## Finding the share of Pd replaced by Pt that gives Pd (fcc) a chosen lattice parameter a

The question: at which share of Pd replaced by Pt does the lattice parameter a of Pd (fcc) reach 3.949 Å, within 0.001 Å? Calculations with PBE in VASP 6.6.1 answer it. Runs are available only at 0, 25, 50, 75 and 100 %.

The search starts at 75 %, which gives 3.958 Å.

Too high so far. We cannot yet tell which way to move. The second run, at 100 %, yields 3.968 Å.

By a linear estimate, the target lies at about 52 %. The nearest setting available is 50 %, which yields 3.949 Å.

So 50 % is the answer: it gives 3.949 Å. The search used three runs.